# Search for the share of Si replaced by Ge that yields a specified band gap in SiO2 (P4_12_12)

The share of Si replaced by Ge at which the band gap of SiO2 (P4_12_12) reaches 4.323 eV, within 0.100 eV, is determined from calculations with PBEsol in GPAW. The set of settings for which runs are possible is limited to 0, 25, 50, 75 and 100 %.

A first run at 100 % gives 3.409 eV. A value that was too low was obtained at the extreme setting used first, so that only one side of the range was left to be searched. The calculation with 50 % gave 4.371 eV.

This is within the tolerance of the target, 4.323 eV, and the search was ended after two runs. The setting that would give exactly 4.323 eV is estimated by interpolation to be about 52.5 %.